The share of Bi replaced by Y is varied until the band gap of BiCl3 (ReO3 type) equals 5.63 eV to within 0.20 eV. Each run is a calculation with HSE06@PBE in GPAW. Prior to these calculations, all structures were relaxed with r2SCAN. The set of admissible settings is restricted to 0, 25, 50, 75 and 100 %.

Starting at 0 %, the value obtained is 1.71 eV. At the extreme setting used first, the computed value is too low. The remaining settings lie on a single side, and 50 % is taken next. It gives 3.28 eV.

The last step went in the right direction but not far enough, so the next run is made further on, at 75 %. It gives 4.91 eV. The direction of the last step was correct, though the target was not yet reached. A run at 100 %, further along, yields 5.58 eV. The deviation from 5.63 eV is within the tolerance. The search is therefore complete after four runs.